Search over biaxial strain in the (001) plane for a target density of AlMo4S8 (F-43m)

Which biaxial strain in the (001) plane gives AlMo4S8 (F-43m) a density of 5.00 g/cm³, within 0.01 g/cm³? Runs with PBEsol in GPAW settle it. No setting other than -1.5, -0.75, 0, +0.75 and +1.5 % can be run.

The first run, at 0 %, gives 4.91 g/cm³.

So far the result is too low, and stretching a crystal usually lowers its density. The search therefore moves to -0.75 % and obtains 4.95 g/cm³.

A linear estimate based on the last two runs gives about -1.69 %. The closest setting available is -1.5 %, with 5.00 g/cm³.

The result is close enough to 5.00 g/cm³, and the search ends here.